### Finding the biaxial strain in the (001) plane that gives TiSi2O6 (C2) a chosen band gap

SCAN calculations in VASP are used to find the biaxial strain in the (001) plane at which the band gap of TiSi2O6 (C2) equals 4.760 eV to within 0.005 eV. The structures were not relaxed with the method used for these calculations. They come from an earlier relaxation with PBEsol. Runs are available at -2.4, -1.6, -0.8 and 0 % and at no other settings.

At 0 %, the starting point, the calculation yields 4.733 eV.

With the starting setting at the edge of what is available and its result below the target, the search can only proceed in one direction. It moves to -1.6 %, where the calculation returns 4.796 eV.

Drawing a straight line through the last two points puts the target near -0.69 %. We run the closest available setting, -0.8 %, and obtain 4.763 eV.

That is within the tolerance, and the search stops here, after three runs in total.

Each of the runs above appears in the table below, in the order it was made.

| strain (%) | band gap (eV) |
|---|---|
| 0 | 4.733 |
| -1.6 | 4.796 |
| -0.8 | 4.763 |